Here the pressure serves as the setting to be tuned. The goal is a maximum atomic spin moment of 2.62 μB for Fe5Ni3Pt2 (P2/m), within 0.01 μB, as calculated with PBEsol in Quantum ESPRESSO. Only the settings 0, 4, 8 and 12 GPa are accessible in the calculations.

Starting at 0 GPa, the calculation returns 2.72 μB. The first run was made at an extreme setting. Its result was too high. This left only the settings on one side as candidates. The next choice was 8 GPa, which gave 2.65 μB. A linear estimate puts the target at roughly 11.4 GPa. The nearest setting, 12 GPa, gives 2.62 μB. The result meets the target of 2.62 μB within the tolerance. No further run is needed, and the search ends after three runs.

The table below lists every run described above, in the order in which it was made.

```
pressure (GPa)  max. spin moment of an atom (μB)
0                                           2.72
8                                           2.65
12                                          2.62
```